To locate the biaxial strain in the (001) plane that brings the band gap of YAlO3 (Imma) to 4.347 eV (tolerance 0.006 eV), we carried out a series of LDA calculations with CP2K. The structures entering these calculations had been optimized with PBEsol. Calculations are available only at the following settings: -2, -1, 0, +1 and +2 %.

The first setting, 0 %, gives a value of 4.286 eV. As the result lies below the target and a single run does not indicate which way to proceed, we tried -2 %, which gives 4.144 eV. From a linear estimate based on the last two runs, the target should be reached near +0.9 %. The run at +1 %, the nearest available setting, gives 4.329 eV. Continuing in the same direction, the calculation at +2 % gives 4.358 eV. Although the target of 4.347 eV is bracketed by the results at the adjacent settings +1 % and +2 %, neither result lies within the tolerance. Of the two, +2 % comes closest, giving 4.358 eV. Interpolating linearly between them places the target near +1.6 %.